This search determines the thickness of a film with (110) faces that gives Ti2AlMo (Heusler) a density of states near the Fermi level of 1.12 states/eV per atom within 0.03 states/eV per atom. Each run is a PBE calculation in GPAW 26.7.0. The calculations use geometries relaxed earlier with PBEsol. Results can be obtained for 4.4, 6.7, 8.9 and 11.1 Å, and for no setting in between or beyond.

The search begins at 4.4 Å, which gives 1.57 states/eV per atom. The first run used the setting at one end of the range. Its value was too high. Only settings on one side are left, so 6.7 Å is next. It gives 1.11 states/eV per atom. The result lies close enough to the target of 1.12 states/eV per atom, so no further run is needed.